### A search through crystals of space group C2 for a wanted value of volume per atom

Calculations with PBEsol in VASP, one candidate at a time, are used to find which of 12 crystals of space group C2 has a volume per atom of 28.88 Å³, within 0.60 Å³. To guide the search, we use the mean atomic mass of each candidate, which is already available:

```
candidate       mean atomic mass (u)
Al2GaIn2N5                     42.34
LiNb2AgN3F3                    39.96
LaYTa2O8                       59.81
Ti2WSi5Ge                      54.74
Ga5Sb3N2                       74.19
TiSnO4                         38.43
AlGa3Ag4Te4Se4                 93.37
ZrHfSi2Ge2                     78.52
AlIn3As2N2                     68.66
Hg6TeSe3S2                    136.01
Zr2HfTiSi4Ge4                  67.64
Al4N3F3                        20.69
```

Earlier calculations on crystals of space group C2 show that the volume per atom mostly increases with the mean atomic mass. This rule, which we apply only to crystals of space group C2, guides the choice.

We start with AlGa3Ag4Te4Se4. The calculation gives 26.96 Å³.

The result is below the target. The next candidate should have a higher mean atomic mass, so we take Hg6TeSe3S2 (136.01 u) and obtain 28.63 Å³.

Since this crystal meets the target, the search is finished after two runs.